**Target shear modulus of In2AsP (Pmn2_1): scan over share of In replaced by Ga**

The question was at which share of In replaced by Ga the shear modulus of In2AsP (Pmn2_1) would come to 52 GPa, with a tolerance of 1 GPa. Calculations with r2SCAN in the unnamed code were used to answer it. Only the settings 0, 25, 50, 75 and 100 % were accessible to the calculations.

At 0 %, the first calculation gave 31 GPa.

The first result, obtained at the end of the available range, was too low. Only one direction was left to search, and 25 % was tried next. It gave 34 GPa.

The change was in the right direction but too small, so we went on to 50 % and obtained 39 GPa.

The result improved but still missed the target, so the search moved further, to 75 %, giving 45 GPa.

Going further in the same direction, we ran the calculation at 100 % and obtained 52 GPa.

This met the requirement, and no further runs were made.